### Which biaxial strain in the (0001) plane brings BiTe (P-3m1) to the wanted mean nearest-neighbour distance?

At which biaxial strain in the (0001) plane does the mean nearest-neighbour distance of BiTe (P-3m1) come to 3.090 Å, within 0.001 Å? We run PBE+D3(BJ) calculations in GPAW 26.7.0 to find out. We restrict the search to -1.5, -1, -0.5 and 0 %, since the setup allows runs at these settings only.

At −1.5 %, the first calculation yields 3.085 Å. The current value is too low, and stretching a crystal usually moves its atoms apart. The next run therefore uses −0.5 % and returns 3.093 Å. Drawing a straight line through the last two results, we expect the target at about −0.88 %. The closest setting we can use is −1 %, which gives 3.089 Å. That meets the tolerance, and the search for 3.090 Å ends here.

All runs so far appear in the following table in the order in which they were made.

```
strain (%)  mean nearest-neighbour distance (Å)
−1.5                                      3.085
−0.5                                      3.093
−1                                        3.089
```